The question is which biaxial strain in the (0001) plane brings the volume per atom of Rb3As (P6_3/mmc) to 42.5 Å³, within 0.1 Å³. Calculations with MACE-MPA-0 in MACE answer it. Runs are possible only at -2, -1, 0, +1 and +2 %.

The first run, at +2 %, gives 45.2 Å³. The value so far is too high. It is known that stretching a crystal usually gives it more volume. This points to 0 %. The run there gave 43.8 Å³. The linear estimate from the last two runs is about -1.9 %. The closest setting on offer is -2 %. The result is 42.5 Å³. This is within the tolerance. The search ends.